This section searches 12 films that contain hafnium for a density of states near the Fermi level of 1.40 states/eV per atom, with a tolerance of 0.03 states/eV per atom. We compute the density of states near the Fermi level of one candidate after another with PBE in the unnamed code. The starting point is the mean nearest-neighbour distance of each candidate, which earlier calculations supply as follows.

| candidate | crystal structure | film | mean nearest-neighbour distance (Å) |
|---|---|---|---|
| HfNb2VC4(11-20) | R3m | 4.7 Å | 2.1212 |
| HfMoN2(11-20) | P-6m2 | 7.3 Å | 2.0732 |
| ZrHf3CN3(11-20) | R3m | 6.5 Å | 2.1484 |
| ZrHf2Si6(110) | – | 11 Å, Zr at the surface | 2.5280 |
| HfTi2(100) | C2/m | 10.6 Å | 2.8483 |
| Zr3HfNb2C3N3(10-10) | P31m | 14.3 Å | 2.1919 |
| ZrHfCN(100) | Pmn2_1 | 6.4 Å | 2.1392 |
| HfCo2Ni2As2(001) | – | 8 Å, Co at the surface | 2.4073 |
| HfPdBi(110) | I4mm | 9.6 Å | 2.8081 |
| HfVWC3(11-20) | P3m1 | 9.4 Å | 2.0419 |
| HfVSi4(010) | Amm2 | 8.9 Å | 2.4898 |
| HfC(110) | rock salt | 8.2 Å | 2.2514 |

Earlier calculations on films that contain hafnium reveal a trend: the crystals with a larger mean nearest-neighbour distance mostly show a higher density of states near the Fermi level as well. The search follows this trend.

We take ZrHfCN(100) first and obtain a density of states near the Fermi level of 0.53 states/eV per atom. Since the result falls short of the target, the next candidate has a larger mean nearest-neighbour distance. We take HfTi2(100) (2.8483 Å) and find 1.39 states/eV per atom. This is the crystal the search looks for, and the search ends after two runs.